# Finding the pressure that gives Zn2GeSbP (P4mm) the wanted mean nearest-neighbour distance

I want to find the pressure at which Zn2GeSbP (P4mm) has a mean nearest-neighbour distance of 2.6565 Å, to within 0.0020 Å. The runs use PBE in GPAW. Runs are possible only at the following settings: 0, 1.5, 3 and 6 GPa.

At 6 GPa the result is 2.6376 Å.

The value so far is too low. Since pressure usually brings the atoms closer together, the next run moves to 1.5 GPa, which gives 2.6697 Å.

A linear estimate from the last two points puts the target near 3.4 GPa. I run at 3 GPa, the closest setting, and get 2.6574 Å.

This meets the target of 2.6565 Å within the tolerance, which ends the search.

For reference, here are all of these runs in the order they were carried out.

| pressure (GPa) | mean nearest-neighbour distance (Å) |
|---|---|
| 6 | 2.6376 |
| 1.5 | 2.6697 |
| 3 | 2.6574 |